Reaching a target volume per atom in ZrOs2 (P6_3/mmc) through the pressure

To find the pressure at which ZrOs2 (P6_3/mmc) has a volume per atom of 16.670 Å³ (within 0.010 Å³), I ran PBE calculations in VASP. Only 0, 1.5, 3 and 4.5 GPa are available as settings for the runs.

The first run, at 0 GPa, gives 16.944 Å³.

So far the value is too high. The next setting follows from the fact that pressure lowers the volume per atom, which points to 3 GPa. Its result is 16.759 Å³.

Drawing a straight line through the last two results gives roughly 4.4 GPa. The next run is at 4.5 GPa, the nearest available setting, and gives 16.670 Å³.

That is within the tolerance, so the search stops here.